Tuning the density of FeNiPdPt (Pmmm) by biaxial strain in the (010) plane

At which biaxial strain in the (010) plane does the density of FeNiPdPt (Pmmm) reach 13.419 g/cm³, within 0.020 g/cm³? EAM calculations in LAMMPS 22 Jul 2025 answer this. Only -4.5, -3, -1.5 and 0 % are available as settings for the runs.

The first run, at -1.5 %, gives 13.557 g/cm³.

The current result is too high. Because stretching a crystal usually lowers its density, the step goes to 0 %. It gives 13.419 g/cm³. That meets the target 13.419 g/cm³ within the tolerance. Search complete after two runs.